# Screening crystals of three elements by volume per atom

Among 8 crystals of three elements, one with a volume per atom of 26.19 Å³, within 0.90 Å³, was sought. Candidates were calculated one after another with PBE in VASP 6.6.1.

Each candidate's mean atomic mass was available in advance and is tabulated here.

| candidate | mean atomic mass (u) |
|---|---|
| TiNiSn (half-Heusler) | 75.09 |
| CsLi2I3 (Immm) | 87.92 |
| Pb2SeS (P3m1) | 131.36 |
| Li3Mn14Ag (Cm) | 49.88 |
| In2CuAu (Cmmm) | 122.54 |
| Mn2PI (P-6m2) | 66.94 |
| V5W5Si6 (Cm) | 83.90 |
| Pr2Mn4Co13 (R3m) | 66.72 |

The search drew on earlier results for crystals of three elements, in which a higher mean atomic mass mostly coincided with a larger volume per atom. The first calculation, for Li3Mn14Ag, returned 12.72 Å³. Too low. A higher mean atomic mass was sought, and V5W5Si6, at 83.90 u, gave 13.95 Å³. The result lay below the target. The next candidate, In2CuAu, had a higher mean atomic mass (122.54 u) and gave 21.58 Å³. Below target, so the search moved to a higher mean atomic mass: Pb2SeS (131.36 u) gave 34.97 Å³. The search ended without a match. Based on the results so far and the rule that guided the search, the wanted crystal was expected to have a mean atomic mass between 122.54 u and 131.36 u, but no untried candidate fell in that range. The closest result was that of In2CuAu, at 21.58 Å³.